Calculations with rVV10 in the unnamed plane-wave code are used to find, among 10 crystals of space group P6_3mc, a crystal whose maximum zone-centre phonon frequency without LO shift equals 188.81 cm⁻¹ to within 6.00 cm⁻¹. Only one candidate is calculated at a time. The table below summarizes the mean atomic mass of each candidate, which does not need to be calculated.

```
candidate  mean atomic mass (u)
BiTeCl                   124.01
MoTeSe                   100.84
ZnPbTe2                  131.94
ZnPbSe2                  107.63
MoTe2                    117.05
BiTeBr                   138.83
ZnPbS2                    84.17
BiTeF                    118.53
GaInS2                    62.17
BiTeI                    154.49
```

For crystals of space group P6_3mc, a higher mean atomic mass has been found in earlier results to go mostly with a lower maximum zone-centre phonon frequency without LO shift, and the selection was guided accordingly.

The first candidate is ZnPbSe2, for which a maximum zone-centre phonon frequency without LO shift of 218.36 cm⁻¹ is obtained.

With the result above the target, BiTeF is selected next for its higher mean atomic mass of 118.53 u. This yields 202.11 cm⁻¹.

A straight line through the last two results places the target at a mean atomic mass of about 127.45 u. Of the remaining candidates, BiTeCl (124.01 u) comes closest and gives 186.05 cm⁻¹.

This is within the tolerance of the target, 188.81 cm⁻¹, and this crystal is therefore identified as the one sought. The search ended after three runs.